Pressure as a control on the maximum atomic spin moment of MnNi2Ge (Heusler)

The study seeks the pressure at which MnNi2Ge (Heusler) has a maximum atomic spin moment of 3.701 μB, within 0.005 μB. We run SCAN in VASP to find it. Before these calculations, we relax the crystal structures with PBE. Runs are available at 0, 2.5, 5, 7.5 and 10 GPa and at no other setting.

Our first run uses 0 GPa and returns 3.796 μB.
The opening run at the edge of the range returns a value above the target. That leaves settings on one side only, and 2.5 GPa comes next, with a result of 3.771 μB.
A straight line through the two latest points meets the target near 9.5 GPa. At 10 GPa, the closest available setting, we obtain 3.703 μB.
The value is close enough to the target, so the search concludes after three runs.

The table that follows summarizes the runs above, ordered as we make them.

| pressure (GPa) | max. spin moment of an atom (μB) |
|---|---|
| 0 | 3.796 |
| 2.5 | 3.771 |
| 10 | 3.703 |